The aim is to find, among 11 crystals that contain tellurium, one whose longitudinal speed of sound equals 3.143 km/s within 0.090 km/s. Candidates are calculated one at a time with MACE-MPA-0, using MACE 0.3.16. The following table lists the mean nearest-neighbour distance of the candidates, taken from earlier calculations.

| candidate | mean nearest-neighbour distance (Å) |
|---|---|
| Sc2TeS2 (Immm) | 2.640 |
| Mg4TeS3 (Pm) | 2.517 |
| MoTe3O12 (Im-3m) | 1.910 |
| Ag4TeSe5 (I4/m) | 2.748 |
| La4Te3SO4 (Cm) | 2.475 |
| Mg4TeS3 (P3m1) | 2.518 |
| CsCaYTe3 (Cmcm) | 3.160 |
| CaTiTeO2 (P4/mmm) | 2.341 |
| Mg6TeSe4S (P3m1) | 2.588 |
| Cd2TeSe (P3m1) | 2.750 |
| Sb3As5Te6 (Pm) | 2.842 |

Earlier results for crystals that contain tellurium show that those with a larger mean nearest-neighbour distance mostly have a lower longitudinal speed of sound. This guides the choice of candidates.

As the first candidate, Mg4TeS3 (Pm) has a longitudinal speed of sound of 5.175 km/s. Since the result exceeds the target, the next candidate has a larger mean nearest-neighbour distance. This is Sb3As5Te6 (2.842 Å), which gives 3.040 km/s. Linear estimation from the last two results points to a mean nearest-neighbour distance of about 2.826 Å. We take Cd2TeSe, whose mean nearest-neighbour distance of 2.750 Å is the closest available, and obtain 3.144 km/s. This crystal is therefore the one sought, found after three runs.